Target: a mean nearest-neighbour distance of 2.711 Å for In7Sb3As3P (Imm2), with a tolerance of 0.001 Å. We vary the biaxial strain in the (001) plane and calculate each case with PBE in VASP. Any run has to use one of -3, -2, -1 and 0 %. Settings in between are not available.

The first calculation is at −2 %, and it gives 2.702 Å. We are too low at the moment. We know that stretching a crystal usually moves its atoms apart. That points to 0 %, which gives 2.720 Å. From the last two runs, a straight line gives about −1.0 %. Closest available is −1 %, which gives 2.711 Å. The result matches 2.711 Å within the tolerance, which ends the search after three runs.